The goal is a maximum zone-centre phonon frequency without LO shift of 664.60 cm⁻¹, within 7.00 cm⁻¹. We test 11 crystals that contain carbon one by one, using MACE-MPA-0 in MACE.

Known values of mean nearest-neighbour distance from earlier calculations:

| candidate | mean nearest-neighbour distance (Å) |
|---|---|
| HfNb2CN2 (P3m1) | 2.233 |
| Na3Zr3In2C2 (P-4m2) | 2.486 |
| Ta6WC7 (C2/m) | 2.209 |
| ZrVC2 (R3m) | 1.968 |
| CaCN2 (R-3m) | 1.551 |
| HfTi2CN2 (P3m1) | 2.167 |
| HfTi2C3 (I4/mmm) | 2.151 |
| Ta2NbC3 (Immm) | 2.230 |
| Hf5Al2C3 (R-3m) | 2.408 |
| Si5Ge5C2 (P3m1) | 2.165 |
| Mn3In2Ru3C2 (P-4m2) | 2.187 |

In earlier results for crystals that contain carbon, a lower maximum zone-centre phonon frequency without LO shift mostly comes with a larger mean nearest-neighbour distance. Candidates are chosen with this in mind.

For Mn3In2Ru3C2, the first candidate, the maximum zone-centre phonon frequency without LO shift is 492.40 cm⁻¹.

Below the target, the search moves to a smaller mean nearest-neighbour distance and takes HfTi2C3 (2.151 Å). This gives 662.99 cm⁻¹.

The tolerance is met. The search is complete after two runs.